To see at which biaxial strain in the (100) plane SrAl4 (I4/mmm) attains a minimum optical phonon frequency of 57.7 cm⁻¹, within 0.5 cm⁻¹, we run a sequence of calculations with PBEsol in GPAW. The calculations are limited to a fixed set of settings, namely -0.8, 0, +0.8 and +1.6 %, and no values in between are available.

Starting at 0 %, we find 64.9 cm⁻¹.

The result lies above the target, and one run alone does not tell us the direction. At +1.6 % we get 68.4 cm⁻¹.

The step led away from the target, so we switch to −0.8 % on the other side, which gives 57.6 cm⁻¹.

This result is within the tolerance, so the search is finished.

Set out in sequence, the runs just described are as follows.

```
strain (%)	min. optical phonon at Γ (cm⁻¹)
0	64.9
1.6	68.4
-0.8	57.6
```